Which biaxial strain in the (0001) plane gives MoP (WC type) a mean nearest-neighbour distance of 2.4570 Å, within 0.0010 Å? This is found by calculation, with SevenNet-l3i5 in SevenNet 0.13.0. The choice is restricted to -2.4, -1.2, 0, +1.2 and +2.4 %.

At 0 %, the first calculation gives 2.4636 Å.

So far the result is too high. It is known that stretching a crystal usually moves its atoms apart. The search therefore moves to −1.2 %, which gives 2.4574 Å. This lies close enough to the target of 2.4570 Å, and the search stops after two runs.